## Screening crystals that contain silver for a chosen effective electron mass

We search 14 crystals that contain silver for an effective electron mass of 0.52 mₑ, within 0.02 mₑ, calculating one candidate after another with PBEsol in FLEUR. Structure relaxation was done first, with PBE, and the values here build on those structures.

For each candidate, the band gap is already known from earlier calculations, as listed here.

```
candidate    structure  band gap (eV)
TaNbAg2O6          R-3           1.49
Li6AgBiO6         R-3m           0.56
LiAgBrCl        P4/mmm           0.91
AgBiO2            C2/c           1.08
Ag2ICl            R-3m           0.48
CsKAgSbCl6       F-43m           1.24
Cs2YAgCl6        Fm-3m           3.55
Na5AgF6           P2/m           2.33
AlGaAg2Se4         I-4           0.54
LuAgO2            R-3m           0.63
AlAgSeS     I2_12_12_1           1.33
Li7AgO4          P-43m           2.32
AlGaAg2O4        P-3m1           0.93
NaAgTe          P4/nmm           0.33
```

We can use what is known for crystals that contain silver. In earlier results, those with a larger band gap mostly had a larger effective electron mass, so that is how we pick.

First up is Ag2ICl, which gives 0.18 mₑ. That is too low, so the next pick has a larger band gap: Na5AgF6, at 2.33 eV. It gives 0.68 mₑ. A linear estimate through the last two points suggests a band gap near 1.74 eV. TaNbAg2O6, with 1.49 eV, is the nearest candidate left, and it gives 0.44 mₑ. Since that is too low, we choose Li7AgO4, with a larger band gap of 2.32 eV, and obtain 0.53 mₑ. This is the crystal we were after, found after four runs.